Which biaxial strain in the (0001) plane gives Bi2Te3 (R-3m) a strain normal to the plane of 1.80 %, within 0.20 %? Runs with PBE+D3(BJ) in GPAW 26.7.0 settle it. The available settings are -1.6, -0.8, +0.8 and +1.6 %, and no others.

At -0.8 %, the first result is 0.87 %. The current result is too low. Because a crystal that is stretched in a plane usually gets thinner across it, the step goes to -1.6 %. It gives 1.76 %. That meets the target 1.80 % within the tolerance. Search complete after two runs.